Adjusting strain along [110] under uniaxial stress to obtain a given volume per atom for Sn (diamond)

At which strain along [110] under uniaxial stress does the volume per atom of Sn (diamond) reach 35.12 Å³, within 0.03 Å³? Calculations with PET-MAD-S 1.6 in UPET are used to answer this. Calculations are available at -3, -2, -1 and 0 % and at no other settings.

Starting at 0 % gives a value of 35.65 Å³. It is known that stretching a crystal usually gives it more volume. Given a value that is too high, the search turns to −2 %, where the result is 35.30 Å³. Drawing a straight line through the two latest points, one expects the target at roughly −3.0 %. At −3 %, the nearest setting available, the calculation gives 35.13 Å³. Since this falls within the tolerance, the search is complete.